## Matching a desired longitudinal speed of sound within a set of crystals that contain iron

The question here is which of 15 crystals that contain iron has a longitudinal speed of sound of 4.9 km/s, to within 0.1 km/s. I calculated the longitudinal speed of sound of the candidates one after another with MACE-MPA-0, using MACE. Earlier calculations provide the mean nearest-neighbour distance for each of the candidates. These values are collected in the table below.

| candidate | mean nearest-neighbour distance (Å) |
|---|---|
| GaFeCo2 (Heusler) | 2.48 |
| FeCu (I4_1/amd) | 2.55 |
| Fe2Ni5 (C2/m) | 2.49 |
| FeMoBiP (P3m1) | 2.46 |
| MnFe2Ni7Pt2 (Pmmm) | 2.55 |
| Fe5CoNi2B8 (Pm) | 1.96 |
| InFeCo2 (P4/mmm) | 2.54 |
| Ta2FeRu (P4/mmm) | 2.67 |
| Sc2Ga4FeGe2 (I4/mmm) | 2.57 |
| MnFeNiCu (Pmmm) | 2.57 |
| MnFe7Ni5Ir (P4mm) | 2.52 |
| FeCoNi2 (I-4m2) | 2.51 |
| Fe8Si7Ge (R3) | 2.28 |
| Fe2Ni3Pt (P4/mmm) | 2.54 |
| Fe4Ni4Ir (I4/mmm) | 2.53 |

For crystals that contain iron, previous results indicate that the longitudinal speed of sound is mostly lower when the mean nearest-neighbour distance is larger. This guided my selection.

The first candidate was Fe2Ni3Pt, for which I obtained a longitudinal speed of sound of 5.2 km/s. This is too high, so I turned to a crystal with a larger mean nearest-neighbour distance: Sc2Ga4FeGe2, whose mean nearest-neighbour distance is 2.57 Å. It gave 4.9 km/s. With this result inside the tolerance, I identified this crystal as the one sought.